Here the aim is to adjust the biaxial strain in the (110) plane until the density of Co (fcc) comes within 0.008 g/cm³ of 8.904 g/cm³. Each run is a calculation with MEAM in LAMMPS 22 Jul 2025. The available settings are limited to -0.5, 0, +0.5 and +1 %, and the answer must be sought among these.

A first calculation is made at +1 %. The result is 8.741 g/cm³. The value so far is too low. We know that stretching a crystal usually lowers its density, so the next setting to try is +0.5 %. It gives 8.796 g/cm³. A linear estimate from the last two runs places the target near -0.48 %. The closest setting we can use is -0.5 %, and there the result is 8.903 g/cm³. The result meets the target of 8.904 g/cm³ within the tolerance, and no further runs are needed.